Volume per atom needed to reach a target pressure for B (bcc)

For B (bcc), runs with RPBE in the unnamed plane-wave code search for the volume per atom that brings the pressure to -17.3 GPa, within 2.0 GPa. At settings other than 5.755, 6.005, 6.255, 6.755 and 7.006 Å³, no runs can be done.

A first calculation at 6.255 Å³ returns 0.0 GPa. So far the result is too high. Because a smaller volume means a higher pressure, the search turns to 7.006 Å³. The run there gives -18.5 GPa. Target reached: 7.006 Å³ gives -18.5 GPa, close enough to -17.3 GPa, after two runs in all. For exactly -17.3 GPa, interpolation gives about 6.957 Å³.